**Screening films with (010) faces for a prescribed electron affinity**

Which of 12 films with (010) faces has an electron affinity of 4.233 eV, within 0.070 eV? Candidates are calculated one at a time with PBE in Quantum ESPRESSO. We list the band gap of the candidates in the table below. The values are taken from earlier calculations.

| candidate | crystal structure | film | band gap (eV) |
|---|---|---|---|
| MgZn2CdO4(010) | Cm | 6.8 Å | 1.439 |
| CdSn2Te2Se(010) | P2_1/m | 8.8 Å | 0.669 |
| Al2GaInP4(010) | Cm | 9.9 Å | 1.127 |
| AlInCu2O4(010) | C2/m | 6.2 Å | 0.429 |
| CuAgS(010) | Cmcm | 6.8 Å | 0.689 |
| ScAl2GaN4(010) | Cm | 6.5 Å | 2.323 |
| Sr2HfO4(010) | Pbam | 15.5 Å | 2.818 |
| ZnCd2Te2S(010) | Cm | 8.8 Å | 1.581 |
| Sc2TiSiO7(010) | Cm | 13.1 Å | 3.743 |
| B2AsN(010) | Cm | 5.6 Å | 1.182 |
| AlGaIn2N4(010) | Cm | 5.0 Å | 0.613 |
| RbKLa2Te4(010) | C2/m | 7.1 Å | 1.284 |

The choice of candidates is guided by earlier results for films with (010) faces. In these, the electron affinity is mostly smaller when the band gap is larger. For RbKLa2Te4(010), the first candidate, the electron affinity is 2.818 eV. This result is too low, so the next candidate should have a smaller band gap. It is AlInCu2O4(010), with a band gap of 0.429 eV, and gives 4.324 eV. Drawing a straight line through the last two results gives a band gap near 0.481 eV. AlGaIn2N4(010), with a band gap of 0.613 eV, is the nearest candidate left and yields 4.607 eV. Against expectation, the result for AlGaIn2N4(010) is further from the target. The band gap gives only a rough guide. Since the value is too high, B2AsN(010) is taken next for its larger band gap of 1.182 eV. The result is 4.235 eV. The result agrees with the target of 4.233 eV within the tolerance. This crystal is the one looked for.